Candidates among crystals that contain magnesium for a specified bulk modulus

Using PBEsol+D3 in SIESTA, I calculate the bulk modulus of one candidate at a time, looking among 15 crystals that contain magnesium for a value of 20.92 GPa within 4.00 GPa. Known mean nearest-neighbour distances from earlier calculations, one per candidate:

<table>
<tr><th>candidate</th><th>structure</th><th>mean nearest-neighbour distance (Å)</th></tr>
<tr><td>MgGaInSe4</td><td>R3m</td><td>2.5334</td></tr>
<tr><td>MgZnSe2</td><td>P3m1</td><td>2.4783</td></tr>
<tr><td>MgZnSe2</td><td>R3m</td><td>2.4732</td></tr>
<tr><td>MgHgTeSe</td><td>Pmm2</td><td>2.6508</td></tr>
<tr><td>MgCdGe2P4</td><td>I-4</td><td>2.3831</td></tr>
<tr><td>MgBr2</td><td>CdI2 type</td><td>2.6750</td></tr>
<tr><td>Mg3H4O5</td><td>P-3m1</td><td>1.3526</td></tr>
<tr><td>MgCdS2</td><td>R3m</td><td>2.4613</td></tr>
<tr><td>Mg2TeSe</td><td>Pmn2_1</td><td>2.6175</td></tr>
<tr><td>MgGeN2</td><td>R-3m</td><td>2.0850</td></tr>
<tr><td>MgO</td><td>zinc blende</td><td>1.9878</td></tr>
<tr><td>Mg2HgTe2Se</td><td>I-4m2</td><td>2.6898</td></tr>
<tr><td>MgI2</td><td>CdI2 type</td><td>2.9180</td></tr>
<tr><td>MgTe</td><td>wurtzite</td><td>2.7741</td></tr>
<tr><td>Mg4TeSe3</td><td>P-43m</td><td>2.6006</td></tr>
</table>

Guide for the choice: in earlier results for crystals that contain magnesium, crystals with a larger mean nearest-neighbour distance have mostly had a lower bulk modulus.

The search begins with MgGaInSe4, with a bulk modulus of 50.31 GPa.

Too high. I pick Mg2HgTe2Se, with a larger mean nearest-neighbour distance of 2.6898 Å, and get 42.90 GPa.

That is too high, so I turn to a crystal with a larger mean nearest-neighbour distance: MgI2, at 2.9180 Å. It gives 21.65 GPa.

That puts it within the tolerance of the target, so this is the crystal sought, found after three runs.